Which of 14 crystals that contain silver has an effective hole mass of 0.694 mₑ, within 0.070 mₑ? Calculations in VASP with mBJ answer this, one candidate after another. The geometries come from an earlier relaxation with r2SCAN, a separate method.

Earlier calculations give the minimum direct gap of each candidate. The table lists them.

| candidate | structure | minimum direct gap (eV) |
|---|---|---|
| AgNO3 | R-3c | 2.48 |
| Mg2AlAgSe4 | I-42m | 3.02 |
| LiAg7O4 | R-3m | 0.89 |
| LiTa2AgSe6 | R3 | 1.07 |
| NaCdAgSiS4 | I-4 | 3.10 |
| MgAg2SnTe3S | Cc | 0.57 |
| AgHgBiS3 | Cc | 1.90 |
| Ag3AsSe3 | R3c | 1.58 |
| KScAg4O4 | I-4m2 | 1.95 |
| AgSbS2 | C2/c | 1.92 |
| Mg2GaAgSe4 | I-42m | 2.61 |
| Rb2AgBiCl6 | Fm-3m | 3.52 |
| Cu5Ag3O4 | C2 | 0.76 |
| CuAg7O4 | R-3m | 0.60 |

For crystals that contain silver, earlier results link minimum direct gap and effective hole mass. When the minimum direct gap is larger, the effective hole mass is mostly larger as well. This guides the search.

1. The first candidate is Cu5Ag3O4. Its effective hole mass comes out at 0.842 mₑ.
2. The value lies above the target. So the next candidate should have a smaller minimum direct gap. We take CuAg7O4, whose minimum direct gap is 0.60 eV. The result is 0.676 mₑ.

The value meets the target of 0.694 mₑ. The search ends with this crystal.